**Finding the pressure at which ZrSe2 (fluorite) reaches a wanted shortest interatomic distance**

This search targets a shortest interatomic distance of 2.716 Å (within 0.020 Å) for ZrSe2 (fluorite), varying the pressure. All runs use PBE in the unnamed code. Runs can be performed at -2, -1, 0, 7, 15, 30, 50, 75 and 100 GPa, but not at any intermediate setting.

A first run at 0 GPa gives 2.857 Å. The result so far is too high. Since pressure usually brings the atoms closer together, we move to 15 GPa, which gives 2.730 Å. This is within the tolerance, so the search ends here after two runs.